Problem: find the biaxial strain in the (0001) plane at which the volume per atom of GeSn2Te3 (P-3m1) reaches 28.657 Å³ within 0.050 Å³. The volume per atom is calculated with PBEsol in VASP. The set of permitted settings is restricted to -2, -1, 0, +1 and +2 %.

Run 1: at 0 %, result 29.252 Å³.

The current result is too high, and stretching a crystal usually gives it more volume. The search therefore moves to −2 %. Result: 28.627 Å³.

The tolerance is met, and no further runs are needed. The search took two runs.